Searching crystals that contain aluminium for a target shear modulus

The question is which of 12 crystals that contain aluminium has a shear modulus of 12.4 GPa, within 2.0 GPa. We calculate the shear modulus for one candidate at a time, with PBEsol in the unnamed plane-wave code.

The following table gives, for each candidate, the formation energy as found in earlier calculations.

```
candidate,structure,formation energy (eV/atom)
AlNiRh,P3m1,-0.3554
TiAl4Cu,I4/mmm,-0.0088
ScAl2In3N6,Cm,-0.6938
Y3Mg2Al,P-3m1,-0.2273
TaAlO4,I4_1/amd,-2.8975
Al2In3As5,Imm2,-0.2849
TiAlIrW,F-43m,-0.3474
AlGa2In2P5,I-4m2,-0.3439
Al5RhW2,P4/mmm,-0.1119
NbAlPC,P3m1,-0.0936
Al2CoAu,Heusler,-0.3510
AlIn2Sb3,P-3m1,0.0116
```

To guide the choice, we rely on a trend seen in earlier results for crystals that contain aluminium: where the formation energy is higher, the shear modulus is mostly lower. The first calculation, for ScAl2In3N6, gives 62.9 GPa. The value exceeds the target. A candidate with a higher formation energy is AlIn2Sb3 (0.0116 eV/atom), and its result is 12.4 GPa. Hence this crystal is the one we set out to find, and the search ends.